Problem: which of 8 crystals of space group I-42d that contain sulfur has a band gap of 2.69 eV, within 0.10 eV? The band gap is calculated with r2SCAN in VASP 6.6.1, one candidate at a time. The structures used here are those relaxed with PBE. For each candidate, the mean atomic mass is already available:

| candidate | mean atomic mass (u) |
|---|---|
| SiS2 | 30.7 |
| SnS2 | 60.9 |
| CuInS2 | 60.6 |
| InAgS2 | 71.7 |
| LiBS2 | 20.5 |
| AlCuS2 | 38.7 |
| MnCdS2 | 57.9 |
| LiAlS2 | 24.5 |

For crystals of space group I-42d that contain sulfur, earlier results indicate that the band gap is mostly smaller where the mean atomic mass is higher. The choice of candidates follows this trend.

1. MnCdS2 is calculated first and gives 2.10 eV.
2. Too low. Next is a crystal with a lower mean atomic mass, namely AlCuS2 (38.7 u), which gives 2.12 eV.
3. Since the value is below the target, we move to a lower mean atomic mass and take SiS2, whose mean atomic mass is 30.7 u. The result is 3.64 eV.

After three runs, the search stops here. The rule and the results so far place the mean atomic mass of the wanted crystal between 30.7 u and 38.7 u. No untried candidate has a mean atomic mass in that range. The closest value came from AlCuS2, with 2.12 eV.